Using PET-OMat-S in UPET, we vary the share of Ge replaced by Si for MgGeN2 (Pna2_1) until its formation energy comes to -1.073 eV/atom, within 0.030 eV/atom. Only the settings 0, 25, 50, 75 and 100 % are available for runs.

The search begins with a run at 100 %, which gives -1.231 eV/atom. Starting from an extreme setting gave a value that is too low. That leaves settings on one side only, and the next run, with 50 %, gives -0.929 eV/atom. A linear estimate from the last two runs puts the target near 74 %. We run at 75 %, the closest setting available, and get -1.078 eV/atom. This meets the target of -1.073 eV/atom within the tolerance, so no further runs are needed. In total the search took three runs.

The table below lists every run described above, in the order in which it was made.

```
share replaced (%)  formation energy (eV/atom)
100                                     -1.231
50                                      -0.929
75                                      -1.078
```